Finding a crystal with a chosen surface energy among films with (11-20) faces

I want to find, among 9 films with (11-20) faces, one with a surface energy of 1.9 J/m², within 0.1 J/m². I compute the candidates one after another with PET-OMat-S in UPET 0.3.1. From earlier calculations I already have the mean nearest-neighbour distance for every candidate:

```
candidate           crystal structure   film  mean nearest-neighbour distance (Å)
MnCrTe2(11-20)                  P-3m1  8.4 Å                                 2.75
K4ZnP2(11-20)                    R-3m  8.4 Å                                 2.79
Na5BrCl4(11-20)                  R-3m  4.0 Å                                 2.66
MoSiC2(11-20)                  P6_3mc  7.8 Å                                 1.89
ZnHgS2(11-20)                     R3m  6.0 Å                                 2.35
AlGa2In2As5(11-20)                R3m  4.1 Å                                 2.47
AlCo(11-20)                      R-3m  6.7 Å                                 2.43
NiAuSb2(11-20)                  P-3m1  8.4 Å                                 2.59
CdPbTe2(11-20)                   R-3m  4.5 Å                                 2.87
```

In earlier results for films with (11-20) faces, the ones with a larger mean nearest-neighbour distance have mostly shown a lower surface energy. This guides which candidate I try next.

I begin with NiAuSb2(11-20) and obtain a surface energy of 0.6 J/m². The value is below the target. I move to ZnHgS2(11-20), whose mean nearest-neighbour distance is smaller (2.35 Å), and obtain 0.3 J/m². For ZnHgS2(11-20), the value went the wrong way, contrary to the rule of thumb, so the mean nearest-neighbour distance does not decide everything. I go on. With the result below the target, I go to a smaller mean nearest-neighbour distance and calculate MoSiC2(11-20) (1.89 Å). It gives 1.9 J/m². This crystal is the one I was looking for, so the search ends here.